At which strain along [0001] under uniaxial stress does the transverse strain of GeSb2S4 (R3m) come to -0.18 %, within 0.02 %? To answer this, rVV10 calculations are run in the unnamed code at several settings. Only the settings -1, -0.5, +0.5 and +1 % can be computed.

Starting at -1 %, the calculation returns 0.20 %. So far the value is too high. It is known that a crystal that is stretched in one direction usually shrinks across it, and this points to -0.5 % as the next setting. The run there returns 0.12 %. From the last two runs, a linear estimate puts the target at about +1.37 %. The run is made at +1 %, the nearest available setting, and gives -0.18 %. This result is within the tolerance, so the search ends here.